Task: find the strain along [110] under uniaxial stress at which the minimum direct gap of Mg2SeS (P4/mmm) reaches 2.227 eV, within 0.004 eV. Calculations use PBEsol in Quantum ESPRESSO. The available settings are limited to -1.5, -0.75, 0, +0.75 and +1.5 %, and no runs are possible in between.

The first run, at 0 %, gives 2.217 eV. Too low. With one point the trend is unknown, so -1.5 % is tried next, giving 2.235 eV. A straight line through the two latest points meets the target near -0.83 %, so -0.75 % is chosen. Result: 2.226 eV. That meets the target of 2.227 eV within the set tolerance, so no further runs are needed.